We look for the crystal among 10 crystals of space group Pmm2 whose longitudinal speed of sound is 4.1 km/s, within 0.1 km/s, and calculate the longitudinal speed of sound of one candidate at a time with PET-MAD-S 1.6 in UPET. Earlier calculations supply the volume per atom for all candidates, and the table below lists them.

```
candidate    volume per atom (Å³)
HfNb2MoN4                  10.678
Nb3Al2W3                   16.294
Ti2TaNbSi4                 15.242
Zn2PdRu                    13.883
Ta3Nb3Al2                  17.460
Zn3CdTeSe2S                24.716
GaTlAsP                    25.129
AlBSbAs                    20.629
ZnGeCS                     15.548
NbVN2                       9.776
```

Earlier results for crystals of space group Pmm2 show that those with a larger volume per atom mostly have a lower longitudinal speed of sound, and this guides the choice of the next candidate.

We begin with ZnGeCS and obtain 6.2 km/s. To bring the result down, the next candidate is Zn3CdTeSe2S, whose volume per atom of 24.716 Å³ is larger. It gives 4.1 km/s. This matches the target of 4.1 km/s, and the search stops after two runs.